## The shear modulus of crystals of space group P-43m: a search for a given value

Of 15 crystals of space group P-43m, the aim was to identify one with a shear modulus of 45.39 GPa, to within 2.00 GPa. The shear modulus was obtained with MACE-MPA-0 in MACE, candidate by candidate. Values of the volume per atom for all candidates came from earlier calculations and are shown below.

| candidate | volume per atom (Å³) |
|---|---|
| Ti4Pt4SiGe3 | 17.755 |
| Nb2Cd3As4 | 24.754 |
| Mg3Ni3P4 | 16.584 |
| Ga3In5Pt4 | 21.159 |
| Cu3AsSe4 | 22.323 |
| W4GeC3 | 15.490 |
| Co4CuSi7 | 12.980 |
| Nb2Cd3Sb4 | 30.088 |
| Zn3CdO4 | 13.446 |
| Si3P4 | 18.921 |
| Nb2Cd3Bi4 | 31.778 |
| Mg4VN4 | 12.304 |
| In4As3P | 28.873 |
| Ga4As3P | 22.890 |
| GaIn3P4 | 25.205 |

In selecting candidates, I relied on the trend found earlier for crystals of space group P-43m: those with a larger volume per atom mostly showed a lower shear modulus.

For the first candidate, W4GeC3, the calculation gave a shear modulus of 10.47 GPa. The value fell short of the target, and Mg4VN4, whose volume per atom of 12.304 Å³ was smaller, was calculated next. It gave 78.36 GPa. Based on a linear estimate from the last two results, the target corresponded to a volume per atom of about 13.851 Å³. Next came Zn3CdO4, the nearest remaining candidate (13.446 Å³), which gave 32.87 GPa. Since the result was too low, the next candidate was chosen with a smaller volume per atom. This was Co4CuSi7 (12.980 Å³), which gave 44.75 GPa. This was the crystal that had been sought, and the search ended there.